### Finding the thickness of a film with (11-20) faces that gives InAlSb2 (R3m) the ionisation energy we want

Our goal here is an ionisation energy of 4.73 eV for InAlSb2 (R3m), within 0.01 eV. We vary the thickness of a film with (11-20) faces and calculate each setting with PBEsol+D3 in GPAW. The structures we start from come out of an earlier relaxation with r2SCAN, not with the method used here. Here the calculations cover 4.5, 6.7, 9 and 11.2 Å and no other settings.

Our first try is at 11.2 Å, and it comes out at 4.63 eV. Starting at an end of the range, we get a value that is too low. That leaves one direction to search in. 6.7 Å comes next and gives 4.73 eV. Close enough: the result sits within the tolerance, so the search ends here.